This section describes a search over 14 crystals of three elements. The target is a band gap of 1.45 eV, with a tolerance of 0.20 eV, and each band gap is computed with LDA in SIESTA 5.4.2, one candidate at a time. Structural relaxation was done beforehand with HSE06. The table below lists the mean atomic mass of each candidate, which is already known.

```
candidate         structure  mean atomic mass (u)
AlGaO3                  R3c                 28.94
GaAgTe2               I-42d                108.20
BaGeF6                 R-3m                 40.49
GaCuS2                I-42d                 49.35
BaSnF6                 R-3m                 46.25
Ba2SO                  Pmma                 80.68
AlAgSe2               I-42d                 73.20
HfCdO3                  R-3                 67.78
Zn2CdSe3         I2_12_12_1                 80.01
ScAgS2                I-42d                 54.24
KNbO3      cubic perovskite                 36.00
AlAgO2                 R-3m                 41.71
Al2BAs3                Imm2                 48.26
CaAl2O4              P2_1/m                 22.58
```

In crystals of three elements, as earlier results show, the band gap mostly decreases as the mean atomic mass becomes higher. This served as our guide in the search. Our first candidate, Ba2SO, gives a band gap of 1.14 eV. Since the value is too low, the next choice is AlAgSe2, with a lower mean atomic mass of 73.20 u. Its result is 1.21 eV. A straight-line estimate through the latest two results gives a mean atomic mass of about 47.55 u. Of the candidates not yet calculated, Al2BAs3 lies nearest, at 48.26 u, and yields 0.76 eV. Here the result for Al2BAs3 went against the trend in mean atomic mass, moving away from the target. We take this into account and continue. Since the value is too low, the next choice is AlAgO2, with a lower mean atomic mass of 41.71 u. Its result is 1.50 eV. That matches the target of 1.45 eV, and the search stops after four runs.